Searching crystals of space group C2 for a chosen formation energy

The aim is to find, among 11 crystals of space group C2, a crystal with a formation energy of -0.59 eV/atom, allowing 0.06 eV/atom. Calculations with PBEsol in VASP are done for one candidate after another. For each candidate, the table below lists the volume per atom obtained in earlier calculations.

```
candidate       volume per atom (Å³)
AlGaCu2Se2S2                  19.737
Cd6TeSe3S2                    27.917
AlGaInSb2As                   28.551
Al2Ga3InSb4As2                22.067
MgZn3Hg2O6                    13.518
Li4C2SO5                      10.912
Ge3SnO7                       12.021
Pb2P2S7                       23.865
Fe2Se2S                       14.749
ZnSiSbAs                      24.152
AlGa2In3Sb6                   31.651
```

Earlier results for crystals of space group C2 show that those with a larger volume per atom mostly have a higher formation energy. This trend guides the choice among the candidates.

The first candidate is MgZn3Hg2O6, and its formation energy comes out as -1.24 eV/atom. As the value is too low, the next candidate should have a larger volume per atom. For Al2Ga3InSb4As2, with 22.067 Å³, the calculation gives 0.02 eV/atom. Fitting a straight line to the last two results places the target at a volume per atom of about 17.928 Å³. Among those left, AlGaCu2Se2S2 with 19.737 Å³ comes closest, and the calculation returns -0.62 eV/atom. That crystal meets the target within the tolerance, so the search concludes here, having taken three runs.